## Selecting crystals of space group Immm by their formation energy

The aim was to find which of 11 crystals of space group Immm has a formation energy of -3.12 eV/atom, within 0.08 eV/atom. Candidates were calculated one after another using r2SCAN in VASP.

The following table reports, for each candidate, the mean nearest-neighbour distance obtained in earlier calculations.

```
candidate  mean nearest-neighbour distance (Å)
Sc2Se3                                  2.6909
RuGe3O8                                 1.8950
TiVGe2                                  2.5593
Ge3Se2S                                 2.7460
ZrHfSi2O8                               1.8458
Y2In3N5                                 2.3531
OsP2                                    2.4455
Ca2MgS3                                 2.7144
RbO                                     2.1669
Hf2TaC3                                 2.2701
CuAg3Sn2                                2.8049
```

The search is guided by a trend seen in earlier results for crystals of space group Immm. In these, a larger mean nearest-neighbour distance is mostly accompanied by a higher formation energy. The first candidate was Hf2TaC3, with a formation energy of -1.07 eV/atom. The last result exceeded the target. We therefore moved to a smaller mean nearest-neighbour distance and calculated ZrHfSi2O8 (1.8458 Å), obtaining -3.17 eV/atom. It is therefore the crystal that was looked for. The search required two runs.